Which of 12 crystals that contain platinum has a density of 7.28 g/cm³, to within 0.10 g/cm³, is determined by calculating one candidate after another with PBE+D3(BJ) in VASP 6.6.1.

The candidates are listed below together with their mean atomic masses, which are known in advance.

| candidate | structure | mean atomic mass (u) |
|---|---|---|
| HfPt2SnS8 | C2/m | 78.65 |
| PtSnTeSeS2 | Pm | 97.41 |
| ZrPtS4 | P2/m | 69.09 |
| ZrPtSe2S2 | C2/m | 84.73 |
| ZrPtP2Cl2 | Pm | 69.86 |
| ZrPtP2I2 | Pm | 100.34 |
| ZrPtP2Br2 | Pm | 84.68 |
| TaPtW2Se8 | P-6m2 | 114.62 |
| TiPt4Te5Se5 | P3m1 | 124.07 |
| VPt2Te6 | C2/m | 134.08 |
| Hf2Pt2Se7S | P3m1 | 111.00 |
| Pt2Se3S | Cm | 109.86 |

In earlier results for crystals that contain platinum, the mean atomic mass and the density mostly increase together. This relation, limited to crystals that contain platinum, served as a guide in the search.

The first candidate is ZrPtP2Cl2, for which a density of 5.58 g/cm³ is obtained. With the result below the target, PtSnTeSeS2 is selected next for its higher mean atomic mass of 97.41 u. This yields 7.24 g/cm³. This crystal is thus the one sought, and no further candidates were calculated. In total, two runs were made.